The biaxial strain in the (010) plane at which the band gap of Sc3Al4GaN8 (Cm) reaches 3.641 eV, within 0.010 eV, is sought here by calculations with r2SCAN+rVV10 in VASP. Prior to these calculations, the structures were relaxed with HSE06. The settings considered here are restricted to -2, -1, 0, +1 and +2 %.

At −1 %, a value of 3.666 eV is obtained. The value is too high. To determine which way the setting should be changed, a further run is performed at +1 %, which gives 3.566 eV. As −1 % and +1 % give values on either side of the target, the setting 0 % between them is examined, yielding 3.634 eV. The result is therefore sufficiently close to the target of 3.641 eV, and no further runs were needed.

For reference, the runs discussed above are collected in the table below in the sequence in which they were carried out.

| strain (%) | band gap (eV) |
|---|---|
| −1 | 3.666 |
| 1 | 3.566 |
| 0 | 3.634 |